The search covers 11 crystals of space group C2 that contain oxygen. For each candidate, GPAW calculates the band gap with HSE06@PBE. The target is 4.42 eV, with a tolerance of 0.10 eV. The structures used here come from a prior relaxation with PBE.

The mean atomic mass of every candidate is already known and is listed below.

```
candidate,mean atomic mass (u)
Na4ZrCO6,24.27
LaLuNb2O8,52.31
TaNbAg2O6,58.56
SrHfAl6O12,31.00
Si3SnO8,27.58
RbNaBi2O4,73.80
SiGeSn2O8,38.84
Si2SnCO8,26.24
Al3As2PO12,25.21
RbLiBi2O4,71.80
NaLiTaNbO6,39.98
```

Earlier results for crystals of space group C2 that contain oxygen show that those with a higher mean atomic mass mostly have a smaller band gap. This guides the choice of candidates. Candidate one is Na4ZrCO6. It yields 5.04 eV. The result lies above the target. The search moves to a higher mean atomic mass. The next candidate is SiGeSn2O8, with 38.84 u. It yields 4.37 eV. This value, 4.37 eV for SiGeSn2O8, lies within the tolerance. The search is complete after two runs.